**Finding among films with (110) faces a crystal with a target minimum direct gap**

The exercise asked which of 10 films with (110) faces had a minimum direct gap of 5.0 eV, within 0.2 eV. The minimum direct gap was calculated with r2SCAN in the unnamed code, one candidate at a time.

The mean nearest-neighbour distance of each candidate was already known from earlier calculations and is listed below.

| candidate | crystal structure | film | mean nearest-neighbour distance (Å) |
|---|---|---|---|
| ScN(110) | zinc blende | 10.3 Å | 2.058 |
| ZnO(110) | P4_2/mnm | 5.9 Å | 1.868 |
| Li5Zn7Ag2P7(110) | – | 14 Å, Ag at the surface | 2.454 |
| AlN(110) | zinc blende | 18.6 Å | 1.866 |
| Ba2Sn3O8(110) | C2/m | 17.1 Å | 2.126 |
| Li2SiO3(110) | Cmc2_1 | 13.7 Å | 1.696 |
| GaInP2(110) | Pmn2_1 | 10.7 Å | 2.403 |
| Y2Si2O7(110) | C2/m | 16.3 Å | 1.735 |
| Mg5Zn5Te6Se4(110) | – | 11 Å, Se at the surface | 2.548 |
| In2AsP(110) | I-42d | 12.9 Å | 2.563 |

The choice was guided by earlier results for films with (110) faces: among them, a larger mean nearest-neighbour distance mostly came with a smaller minimum direct gap.

Starting with ZnO(110), we found a minimum direct gap of 1.9 eV. Since the value was below the target, the search moved to a smaller mean nearest-neighbour distance with Y2Si2O7(110), at 1.735 Å, which gave 4.9 eV. This crystal fell within the tolerance, so the search was complete after two runs.